Among 12 crystals of three elements, one is sought whose minimum direct gap is 1.574 eV, within 0.200 eV. Each candidate is calculated in turn, using HSE06+D3(BJ) in VASP 6.6.1. The geometry of each crystal was relaxed beforehand, using PBE. The table below lists the mean atomic mass of each candidate. These values are already known.

```
candidate	structure	mean atomic mass (u)
AlInS3	P6_3/mmc	48
ZnGeN2	R3m	42
SnSiO4	Pmn2_1	35
ZnHg3Se4	P-43m	123
Zn2CdTe3	P3m1	104
GaInP2	P-4m2	62
AlB3N4	R3m	14
CsLi3O2	P-3m1	31
Si4PbC5	R3m	38
NaCuO	I4/mmm	34
GaInAs2	P3m1	84
Si2GeC3	P3m1	27
```

The choice is guided by earlier results. For crystals of three elements, those with a higher mean atomic mass mostly show a smaller minimum direct gap.

The search starts with Si2GeC3. It gives 4.091 eV. The result is too high. The next candidate is GaInAs2, with a higher mean atomic mass of 84 u. It gives 0.161 eV. A straight line through the last two results puts the target at a mean atomic mass of about 64 u. Of the candidates left, GaInP2 comes nearest, at 62 u. It gives 1.614 eV. That matches the target. No further crystal needs to be checked.